Out of 12 films that contain gallium, which one comes to an electron affinity of 4.47 eV, within 0.03 eV? We check the candidates one after another with LDA in CP2K. These calculations start from structures that had already been relaxed with another method, PBE.

Earlier calculations already give the band gap of each candidate, as listed below.

```
candidate,crystal structure,film,band gap (eV)
AlGaIn3As3N2(010),Cm,7.8 Å,0.662
Al4GaSb2As3(11-20),R3m,6.3 Å,0.202
Ga6Sb3AsP2(10-10),P31m,12.5 Å,0.498
AlGa5As6(010),Cm,18.3 Å,0.668
GaInSbAs(100),Pmm2,15.3 Å,0.206
AlGaInN3(11-20),P3m1,4.9 Å,0.606
Ga5As3P2(11-20),R3m,6.0 Å,0.358
ScAl2GaN4(110),P4mm,10.7 Å,0.909
GaAlN2(100),Pmn2_1,4.8 Å,1.521
Al2Ga3As5(100),Imm2,8.1 Å,1.100
ScGaO3(11-20),R-3,5.2 Å,2.689
Al2Ga2InSb5(11-20),R3m,8.9 Å,0.736
```

Earlier results for films that contain gallium offer a useful guide: those with a larger band gap mostly have a smaller electron affinity.

Our first calculation, for ScGaO3(11-20), gives 4.21 eV. Since the value falls short, we look for a smaller band gap and choose GaAlN2(100), with 1.521 eV. Its result is 4.23 eV. The value lies below the target. A crystal with a smaller band gap should help, so Al2Ga3As5(100) (1.100 eV) is next, giving 4.09 eV. So Al2Ga3As5(100) went the wrong way. The rule of thumb does not always hold, and the band gap is only part of the picture. Since the value falls short, we look for a smaller band gap and choose Ga6Sb3AsP2(10-10), with 0.498 eV. Its result is 4.30 eV. That falls short of the target, which points to a smaller band gap. The choice is GaInSbAs(100), with a band gap of 0.206 eV, and it comes out at 4.46 eV. That matches the target of 4.47 eV, so this crystal is the one the search was after.